Among 13 crystals that contain strontium, a crystal with a volume per atom of 11.80 Å³, within 0.80 Å³, was sought. Candidates were calculated one after another with r2SCAN in the unnamed code.

The mean atomic mass was already known for every candidate, as listed below.

| candidate | mean atomic mass (u) |
|---|---|
| Sr4NbRhO8 (C2/m) | 48.2 |
| SrCd (CsCl type) | 100.0 |
| SrPd5 (P6/mmm) | 103.3 |
| Ba2SrCa15 (C2/m) | 53.5 |
| SrTaZnO4 (I4mm) | 56.8 |
| Sr2ZrHfO6 (P4/mcc) | 54.1 |
| BaSr2Fe3O9 (P-3m1) | 41.6 |
| SrPbO2 (P-3m1) | 81.7 |
| Sr2Nb2O7 (C2/m) | 43.0 |
| SrHgCl3 (R3c) | 78.9 |
| Sr2TiSnO6 (P4/mmm) | 43.8 |
| Sr2NiMoO6 (I4/m) | 42.6 |
| SrCl2 (Pnnm) | 52.8 |

Among crystals that contain strontium, a higher mean atomic mass had mostly gone with a larger volume per atom in earlier results, and the candidates were chosen accordingly.

Calculation began with SrPbO2, whose volume per atom came out at 17.23 Å³. The result exceeded the target, and SrHgCl3, whose mean atomic mass was 78.9 u, was chosen for its lower mean atomic mass. It gave 31.41 Å³. Against the rule of thumb, the result for SrHgCl3 lay further from the target than before. The mean atomic mass thus did not account for everything, and the search proceeded. Since the value was above the target, the search moved to a lower mean atomic mass with Sr2NiMoO6, at 42.6 u, which gave 12.11 Å³. This was the crystal that had been looked for, and the search ended.